Among 9 crystals that contain vanadium, a crystal with a net spin moment per atom of 0.428 μB is sought, within a tolerance of 0.007 μB. Each candidate is calculated in turn, with MS2 in GPAW 26.7.0. Prior to these calculations, all structures had been relaxed using PBE+D3(BJ). The density of states near the Fermi level of each candidate is known from earlier calculations and is listed below.

<table>
<tr><th>candidate</th><th>structure</th><th>DOS within 0.2 eV of the Fermi level (states/eV per atom)</th></tr>
<tr><td>VWS4</td><td>P-6m2</td><td>0.149</td></tr>
<tr><td>NbVS4</td><td>P-6m2</td><td>0.449</td></tr>
<tr><td>TaVTe4</td><td>P2/m</td><td>0.426</td></tr>
<tr><td>VMoS4</td><td>P-6m2</td><td>0.145</td></tr>
<tr><td>VTe2</td><td>CdI2 type</td><td>0.539</td></tr>
<tr><td>VAsCl</td><td>P3m1</td><td>0.476</td></tr>
<tr><td>VSn2Se4S2</td><td>C2/m</td><td>0.405</td></tr>
<tr><td>VAsBr</td><td>P3m1</td><td>0.357</td></tr>
<tr><td>VSe2</td><td>CdI2 type</td><td>0.419</td></tr>
</table>

For crystals that contain vanadium, previous results indicate that the net spin moment per atom is mostly larger when the density of states near the Fermi level is higher. This is used to order the candidates. First, NbVS4 was calculated, giving 0.182 μB. The value lies below the target. The next calculation was for VTe2, which has a higher density of states near the Fermi level (0.539 states/eV per atom), and the result was 0.428 μB. The result matches the target of 0.428 μB, so this is the crystal that was looked for. The search took two runs.